For HfSnO4 (P-4m2), the question was at which pressure its effective hole mass would equal 1.61 mₑ, to within 0.01 mₑ. Runs with r2SCAN in GPAW were made to answer it. The calculations were restricted to the settings 0, 3, 6, 9 and 12 GPa, and no other values were accessible.

Starting at 0 GPa, the first result was 1.66 mₑ. Since the first run was at the limit of the range and gave too high a value, every remaining candidate lay on one side of it. The following run used 3 GPa and returned 1.61 mₑ. The result lay within the tolerance of the target, so the search for 1.61 mₑ was complete after two runs.